# Finding the shear strain between [11-20] and [0001] at which BN (P6_3/mmc) reaches a target minimum direct gap

For BN (P6_3/mmc), the aim is to find the shear strain between [11-20] and [0001] at which the minimum direct gap comes to 4.551 eV, within 0.008 eV, using rVV10 calculations in the unnamed code. Within this work, runs are possible at 0, +1.2, +2.4 and +3.6 % and at no other settings.

Starting at 0 %, the calculation gives 4.601 eV.

A value that is too high at an end of the range leaves just one direction to go. So the search moves to +1.2 %. This run gives 4.550 eV.

Here the tolerance is met, and the search stops after two runs in total.

Exactly 4.551 eV would follow, by interpolation between the runs, at about +1.18 %.